The question here is which of 9 crystals of space group Fd-3m has a band gap of 2.9 eV, within 0.2 eV. The band gap is calculated with HSE06 in VASP 6.6.1, for one candidate at a time. It should be said that the structures were not relaxed in these calculations but had been relaxed beforehand with r2SCAN. The mean atomic mass is already known for every candidate and is listed in the table below.

```
candidate  mean atomic mass (u)
Nb                        92.91
La2Zr2O7                  52.02
Lu2Hf2O7                  74.45
Y2Hf2O7                   58.80
HfS2                      80.87
SnTe2                    124.64
NbW                      138.37
SnSe2                     92.22
AuPd                     151.69
```

Earlier results for crystals of space group Fd-3m show that those with a higher mean atomic mass mostly have a smaller band gap. This guides the choice among the candidates.

For the first candidate, Y2Hf2O7, the band gap is found to be 4.9 eV.

As the last result is too high, we move to Nb, whose mean atomic mass is higher at 92.91 u, and obtain 0.0 eV.

The last two results, read as a straight line, place the target at a mean atomic mass of about 72.72 u. This points to Lu2Hf2O7, the nearest of the remaining candidates at 74.45 u, which gives 4.3 eV.

A straight line through the last two results puts the target at a mean atomic mass of about 80.46 u. Of the candidates left, HfS2 comes nearest, with 80.87 u, and it gives 1.4 eV.

The search ends after four runs without a crystal that meets the requirement. Both the values obtained and the guiding rule indicate that a mean atomic mass between 74.45 u and 80.87 u would be needed, yet no untried candidate has a mean atomic mass in that range. Of the crystals examined, Lu2Hf2O7 came nearest, with 4.3 eV.